### Search of crystals of space group P3m1 for a target maximum zone-centre phonon frequency without LO shift

Which of 10 crystals of space group P3m1 has a maximum zone-centre phonon frequency without LO shift of 184.9 cm⁻¹ within 30.0 cm⁻¹? Candidates are calculated one at a time with PET-OMat-S in UPET 0.3.1. For each candidate, bulk modulus is already available from earlier calculations:

```
candidate    bulk modulus (GPa)
Cd2Hg2Te3Se               35.05
AlGa5As2P4                63.01
GaBPN                    148.45
NbSi2C3                  192.47
Al6As5P                   69.58
VW2CN2                   341.48
InCuSn                    50.16
Fe2Co7Pt                 159.54
ZnSnAs2                   49.69
MgCd2CuS4                 56.06
```

The choice of candidate follows a trend seen in earlier results for crystals of space group P3m1. There, a higher bulk modulus mostly comes with a higher maximum zone-centre phonon frequency without LO shift.

Candidate 1: NbSi2C3. Result: 824.9 cm⁻¹. Since the value exceeds the target, ZnSnAs2 is chosen next for its lower bulk modulus of 49.69 GPa. Result: 225.2 cm⁻¹. From a straight line through the two latest results, the target corresponds to a bulk modulus of about 40.10 GPa. The next candidate is Cd2Hg2Te3Se, at 35.05 GPa, with a result of 155.3 cm⁻¹. This crystal meets the target of 184.9 cm⁻¹ within tolerance. The search ends after three runs.